Which of 12 crystals of 5 elements has an effective electron mass of 0.591 mₑ, within 0.030 mₑ? To answer this, the effective electron mass was calculated for one candidate at a time with PBEsol in VASP 6.6.1. For reference, the table below lists the band gap of all candidates, taken from earlier calculations.

```
candidate       structure  band gap (eV)
KBaNbPbO6           F-43m          1.423
Mg2Zn3CdTe2Se4         Cm          0.732
ScTiInSiO7             P1          3.436
Y3AlGaIn3N8          C222          0.708
VPb2Se2ClO8          P2_1          1.327
MgAl3GaCdO8           R3m          3.115
YSc3Si6N8O6            Cm          2.453
BaSrZrTiO6            I-4          2.474
Cs2AgBiI2Br4       I4/mmm          0.814
K3Ta2NbB2O12         Amm2          2.420
BaZnCO3F2          P6_3/m          4.968
Ba3Al3Si2GeH3          R3          0.647
```

Earlier results for crystals of 5 elements show that those with a larger band gap mostly have a larger effective electron mass. This trend guided the choice of candidates.

For ScTiInSiO7, the first candidate, the result is 0.919 mₑ. As the value is above the target, YSc3Si6N8O6 is chosen next for its smaller band gap of 2.453 eV, and it gives 1.008 mₑ. With YSc3Si6N8O6, the result departs from the target instead of approaching it, so the band gap cannot be the only factor. As the value is above the target, KBaNbPbO6 is chosen next for its smaller band gap of 1.423 eV, and it gives 0.283 mₑ. Since the value falls short, a candidate with a larger band gap comes next. That is K3Ta2NbB2O12 (2.420 eV), which gives 0.582 mₑ. Hence this crystal is the one being looked for, and no further candidates need to be examined.